There are 12 crystals that contain zinc to choose from. We want one with a Grüneisen parameter of 2.3, give or take 0.1. Each candidate is calculated in turn with PET-OMAD-S in UPET.

Earlier calculations supply one number per candidate: its shear modulus. The table gives these numbers.

```
candidate   structure  shear modulus (GPa)
MgZnSe2            Cm                 18.4
HfZnCu2       Heusler                 36.1
ZnGeO3            R-3                 53.4
SrZnAsF        P4/nmm                 31.2
Zn4Se3S         P-4m2                 29.7
ZnCd3Se4           Cm                 16.5
Zn4Te3S         P-43m                 24.7
Zn4Te3Se        P-43m                 23.9
MgZn2Te3        I-4m2                 18.0
TiZnIr2        P4/mmm                 71.3
ZnCu2GeSe4      I-42m                 26.4
ZnGaInSe4         I-4                 21.6
```

For crystals that contain zinc, earlier results point one way. When the shear modulus is higher, the Grüneisen parameter is mostly larger too. That helps decide which candidate to try. MgZn2Te3 comes first. It gives 0.9. The result is below the target. We turn to a crystal with a higher shear modulus: ZnGeO3, at 53.4 GPa. Its result is 1.2. That falls short. Next is TiZnIr2, whose shear modulus is higher at 71.3 GPa. The calculation yields 2.3. This crystal is the one that was sought, and the search stops.